The search covers 9 crystals that contain germanium. Target: a minimum direct gap of 0.444 eV, within 0.040 eV. Each candidate is calculated in turn, with PBE+SOC in VASP. The structures were relaxed beforehand with PBEsol. For every candidate, the mean atomic mass is already known:

```
candidate          structure  mean atomic mass (u)
SiGe                wurtzite                  50.4
Si4Ge                   R-3m                  37.0
SiGe                    P3m1                  50.4
SiGe                      Cm                  50.4
SiGe3                     Cm                  61.5
SiGe             zinc blende                  50.4
SiGe9                   Imm2                  68.2
Zr4Hf2Ni3Pt3Ge6        P-4m2                 106.6
SiGe2                   P3m1                  57.8
```

Among crystals that contain germanium, a higher mean atomic mass mostly goes with a smaller minimum direct gap. Earlier results show this. The choice of candidate follows it.

The first candidate is Si4Ge. Its minimum direct gap comes out at 1.243 eV.

That is too high. The next candidate has a higher mean atomic mass: SiGe9, at 68.2 u. It gives 0.166 eV.

Linear estimate for the mean atomic mass: about 60.1 u. Nearest remaining candidate: SiGe3, at 61.5 u. Result: 0.366 eV.

A straight line through the last two results points to a mean atomic mass of roughly 58.9 u. Among those left, SiGe2 is nearest with 57.8 u. Its result is 0.419 eV.

This is the crystal sought. The search ends after four runs.